Selecting from crystals that contain boron by electronic permittivity

Which of 8 crystals that contain boron has an electronic permittivity of 4.50, within 0.10? We calculated the electronic permittivity with r2SCAN in the unnamed code, one candidate at a time. We took the structures from earlier relaxations with PBEsol.

The table below lists the band gap of each candidate from earlier calculations.

| candidate | structure | band gap (eV) |
|---|---|---|
| B6PN5 | P31m | 4.00 |
| ScB2N3 | P3m1 | 1.68 |
| B3P2N | Cmc2_1 | 1.89 |
| BN | wurtzite | 5.72 |
| AlB2N3 | P3m1 | 4.20 |
| BC2N | P222_1 | 2.47 |
| B2PN | Cm | 2.15 |
| B6P5N | P31m | 0.98 |

The choice of candidates followed a trend from earlier results for crystals that contain boron. In these, the electronic permittivity mostly falls as the band gap rises. The first calculation, for B3P2N, gives 8.07. To lower the result, we chose BN, whose band gap is larger (5.72 eV). This gives 4.46. The result lies within the tolerance. This crystal is the one sought for a target of 4.50, found after two runs.